Our question: at what biaxial strain in the (100) plane does the mean nearest-neighbour distance of NaTi2BiO6 (C2/m) reach 1.940 Å, within 0.001 Å? We answer it with r2SCAN calculations in VASP. Keep in mind that we cannot pick any setting we like. Runs exist for -2, -1, 0, +1 and +2 % and nothing else.

We start at -2 %. The result is 1.930 Å.

So far the value is too low. Since stretching a crystal usually moves its atoms apart, the search moves to 0 %. That run gives 1.940 Å.

This is close enough to the target of 1.940 Å. We stop here.